We want to find the biaxial strain in the (0001) plane at which the density of SiO2 (P3_221) comes to 2.52 g/cm³, to within 0.01 g/cm³, using PBE calculations in VASP 6.6.1. We can run the calculation at -3, -2, -1 and 0 %, but not at settings between these values.

A first run at -2 % yields 2.57 g/cm³. Our current value was too high. Physics helps here: stretching a crystal usually lowers its density. That fixes the side of the next setting, -1 %, and the run there gave 2.52 g/cm³. The value is within the tolerance, and we stopped the search at this point, after two runs in total.